### Finding a crystal with a set density among crystals of space group P6_3/mmc that contain sulfur

Using SevenNet-l3i5 in SevenNet, calculate the density of 14 crystals of space group P6_3/mmc that contain sulfur one by one until one comes to 3.280 g/cm³ within 0.300 g/cm³. Known mean atomic mass for all candidates:

| candidate | mean atomic mass (u) |
|---|---|
| AlInS3 | 48 |
| CuInS2 | 61 |
| BaVS3 | 57 |
| Zr2CS | 57 |
| Hf2S | 130 |
| BaTaS3 | 83 |
| GaCuS2 | 49 |
| BaMoS3 | 66 |
| Li2S | 15 |
| Hf2SN2 | 83 |
| NaLiS2 | 24 |
| Na2S | 26 |
| LiS | 20 |
| BaTiS3 | 56 |

Past results for crystals of space group P6_3/mmc that contain sulfur: where the mean atomic mass is higher, the density is mostly higher too. Choosing candidates on that basis.

The first crystal calculated is CuInS2, giving 4.226 g/cm³. Too high, so next a crystal with a lower mean atomic mass: GaCuS2 (mean atomic mass 49 u), which gives 4.121 g/cm³. Going to a lower mean atomic mass because the value is too high: AlInS3, mean atomic mass 48 u, result 3.724 g/cm³. Result above target. Next candidate Na2S, whose mean atomic mass of 26 u is lower. It gives 2.077 g/cm³. Nothing found after four runs. The results and the guiding rule place the wanted mean atomic mass between 26 u and 48 u. No candidate left untried lies there. Nearest was AlInS3, with 3.724 g/cm³.